This section finds, by PBEsol calculations in the unnamed plane-wave code, the pressure at which the minimum direct gap of MgInGaO4 (R3m) comes within 0.01 eV of 2.27 eV. Calculations are available only at 0, 0.3, 1.5 and 3 GPa.

At 0 GPa, the calculation yields 2.21 eV. Run 1 was placed at a boundary setting and returned a value below the target. All remaining candidates lie on one side of it. The next run, at 1.5 GPa, returned 2.27 eV. At 1.5 GPa, with 2.27 eV, the target of 2.27 eV is met after two runs.